Target: a bulk modulus of 184 GPa, within 6 GPa, among 16 crystals that contain titanium. Each candidate is calculated in turn with PET-OMAD-S in UPET 0.3.1. Known values of the volume per atom, from earlier calculations, are as follows.

| candidate | structure | volume per atom (Å³) |
|---|---|---|
| Zr2TiMoSi8 | Amm2 | 15.0 |
| ZrTiN | Pmn2_1 | 13.9 |
| TiTaC2 | P4/mmm | 10.4 |
| TiSnN2 | Ima2 | 14.8 |
| TiTaAlW | F-43m | 16.0 |
| TiAlGa | I4_1md | 15.3 |
| TiTaAl5W | P4/mmm | 15.7 |
| TiMoN | Pmn2_1 | 11.7 |
| HfTi3N4 | Pm-3m | 9.9 |
| TiNbAl4 | Amm2 | 16.0 |
| ZrTi3O8 | C222 | 12.0 |
| Ti2TaW3 | P3m1 | 16.0 |
| TiRhSb | half-Heusler | 18.6 |
| ZrHf3Ti2N6 | Pm | 10.8 |
| TiRuW2O8 | Pm | 10.8 |
| Hf3Ti4N7 | C2/m | 10.3 |

As earlier results for crystals that contain titanium show, a larger volume per atom usually means a lower bulk modulus. Candidates are chosen with this in mind.

Run 1: TiRuW2O8, with 233 GPa. Next, ZrTiN, picked for its larger volume per atom of 13.9 Å³ because the last value was too high. It returns 181 GPa. That matches the target of 184 GPa, and the search ends after two runs.